In this example we want to find the biaxial strain in the (001) plane at which the in-plane stress of Mg3Cd4Te6Se (Cm) comes to 0.590 GPa, within 0.080 GPa. We answer this with calculations using PBEsol+D3 in SIESTA 5.4.2. Only -2, -1, +1 and +2 % are available as settings for the runs, and any answer must be chosen from among them.

At −2 %, the starting point of the search, the result is −0.894 GPa. Because the current value is too low, we need to push it the other way. Here a basic physical fact helps: more stretching needs more tensile stress. Following it, we choose −1 % and obtain −0.439 GPa.

If we draw a straight line through the two most recent results, it meets the target near +1.3 %. We therefore run at +1 %, the closest available setting, and get 0.416 GPa. The last step went in the right direction but not far enough, so we continue further to +2 %. This gives 0.805 GPa. No setting hits the target 0.590 GPa within the tolerance. It lies between the results for +1 % and +2 %, two neighbouring settings, and +1 % is the nearer of them, with 0.416 GPa. A straight line between those two results would meet the target at about +1.4 %.